Using PBEsol in GPAW 26.7.0, I searched for the biaxial strain in the (001) plane that gives OsSbSe (P2_1/c) a density of 10.600 g/cm³, within 0.020 g/cm³. I can give results for 0, +0.8, +1.6 and +2.4 % only, since these are the settings at which runs are possible.

My first run is at 0 % and yields 10.979 g/cm³. The last result was too high. Since stretching a crystal usually lowers its density, the target lies toward +1.6 %, and that run gave 10.726 g/cm³. Drawing a straight line through the last two results, I expect the target at about +2.40 %. At +2.4 %, the nearest setting, I get 10.600 g/cm³. This result is within the tolerance, which ends the search after three runs.